Calculations with PBEsol, carried out in Quantum ESPRESSO, are used to find the biaxial strain in the (110) plane at which Ba2ZrHfO6 (P4/mmm) has a volume per atom of 14.54 Å³, to within 0.02 Å³. At settings other than -2.4, -1.6, -0.8 and 0 %, no runs could be done.

The first run, at -2.4 %, gives 14.08 Å³. It is known that stretching a crystal usually gives it more volume. With the current value too low, the search therefore moves to -1.6 %, where the result is 14.23 Å³. A straight line through the last two runs reaches the target at about +0.05 %. The nearest available setting is 0 %, which gives 14.54 Å³. The deviation from the target is now within the tolerance, and the search is concluded.